The question is at which biaxial strain in its plane the work function of Hf3TaSe2S6 (single layer) reaches 5.150 eV, to within 0.005 eV. Calculations with VASP at the PBE+rVV10L level are used to answer it. The calculations start from structures that had been relaxed with PBEsol. Calculations are, however, available only at 0, +1.5, +3 and +6 %, so the answer must be drawn from these settings alone.

At +1.5 %, the calculation yields 5.173 eV. The value exceeds the target. Since one run alone does not reveal the direction of change, a further calculation is performed at +6 %, yielding 5.103 eV. On a linear estimate, the target should be met at approximately +3.0 %. The closest setting on offer is +3 %, and there the result is 5.149 eV. This agrees with the target of 5.150 eV to within the tolerance, and the search ends after three runs.

The calculations just described are summarised, run by run and in the order performed, in the following table.

| strain (%) | work function (eV) |
|---|---|
| 1.5 | 5.173 |
| 6 | 5.103 |
| 3 | 5.149 |